Calculations at the PBEsol level in CP2K are used here to find at which biaxial strain in the (100) plane the band gap of FeSe2 (Pnnm) equals 0.36 eV, within 0.01 eV. Runs are possible only at the following settings: -2.4, -1.2, 0, +1.2 and +2.4 %.

Starting at 0 %, the calculation gives 0.34 eV. Since the value is too low and a single run gives no direction, -2.4 % is tried next, with a result of 0.19 eV. Since the value moved the wrong way, +1.2 % is tried next, with a result of 0.40 eV. The search ends without a setting that meets the tolerance. Results for the neighbouring settings 0 % and +1.2 % bracket 0.36 eV, yet both miss it. Closest is 0 %, with 0.34 eV, and linear interpolation places the target near +0.4 %.